To find out which share of Si replaced by Ge brought the mean nearest-neighbour distance of SiO2 (rutile) to 1.85 Å (within 0.01 Å), I did a series of calculations in SevenNet with SevenNet-0. The set of settings open to calculation was 0, 25, 50, 75 and 100 %, and nothing else.

My first run was at 100 %. It gave 1.90 Å. The result from the first run, made at an end setting, was too high. Because no setting existed past that end, the search could only continue in one direction, and 75 % gave 1.85 Å. The result was within the tolerance, which ended the search after two runs.